Minimum direct gap of Si2GeSnO8 (Pm) as a function of biaxial strain in the (010) plane

The biaxial strain in the (010) plane is varied until the calculated minimum direct gap of Si2GeSnO8 (Pm) comes within 0.02 eV of 2.30 eV. All runs use PBE in GPAW. Results may be obtained at -2, -1, 0, +1 and +2 %, but not at intermediate or other settings.

The search begins at −1 %, where the result is 2.15 eV. This value is too low, and a single run does not show which way to go. A second run is therefore made at 0 %, giving 2.02 eV.

A linear estimate from the last two runs places the target near −2.2 %. The closest available setting is −2 %, which gives 2.29 eV. As this is within the tolerance of the target value, no further runs were made. The search required three runs.